Target mean nearest-neighbour distance of Na2MgSn (P6_3/mmc): search over strain along [0001] under uniaxial stress

Runs with PBEsol in VASP 6.6.1 determine at which strain along [0001] under uniaxial stress the mean nearest-neighbour distance of Na2MgSn (P6_3/mmc) comes to 3.074 Å, within 0.002 Å. The settings open to calculation are -1, 0, +1 and +2 %, and no others.

A first run at 0 % yields 3.090 Å. So far the result is too high, and because stretching a crystal usually moves its atoms apart, the search moves to -1 %: 3.073 Å.

That is close enough to the target, so the search stops here. An interpolation between runs gives about -0.94 % for exactly 3.074 Å.